We need the biaxial strain in the (0001) plane that brings the density of ReMo3Se2S6 (P3m1) to 6.20 g/cm³, within 0.02 g/cm³. Runs are made with PBE+D3(BJ) in GPAW 26.7.0. Runs are possible at 0, +1.5, +3 and +4.5 % only.

First run, at 0 %: 6.47 g/cm³. It is known that stretching a crystal usually lowers its density. The value is too high, so +1.5 % is the next setting. It gives 6.33 g/cm³. A linear estimate puts the target near +2.9 %. The run at +3 %, the nearest available, gives 6.20 g/cm³. This is within the tolerance. The search ends after three runs.